Here is our question. At which pressure does the mean nearest-neighbour distance of YAlO3 (R-3) reach 1.952 Å, within 0.001 Å? We answer it with PBEsol calculations in VASP. Only the following settings can be chosen for a run: 0, 2, 4 and 8 GPa.

We begin at 0 GPa. The first run gives 1.967 Å. The current value is too high. Here the physics helps, since pressure usually brings the atoms closer together. The next setting is therefore 2 GPa. It gives 1.959 Å.

A linear estimate from the last two runs points to about 3.8 GPa. We cannot use that exact value. The closest setting is 4 GPa, and it gives 1.952 Å. That is what we wanted. The target of 1.952 Å is reached within the tolerance, and the search ends after three runs.